The question for Nb2AsC (P6_3/mmc) is at which biaxial strain in the (0001) plane its mean nearest-neighbour distance reaches 2.329 Å, within 0.001 Å. We answer it with r2SCAN calculations in VASP. The choice is restricted to the settings we can actually run, which are -1.5, -0.75, 0, +0.75 and +1.5 %.

At +1.5 %, the first result is 2.357 Å. So far the result is too high. We know that stretching a crystal usually moves its atoms apart, so that points to 0 % as the next setting. It gives 2.342 Å. A linear estimate from the last two points puts the target near −1.30 %, so we run the closest setting, −1.5 %, and get 2.329 Å. That is inside the tolerance, so the search stops here after three runs.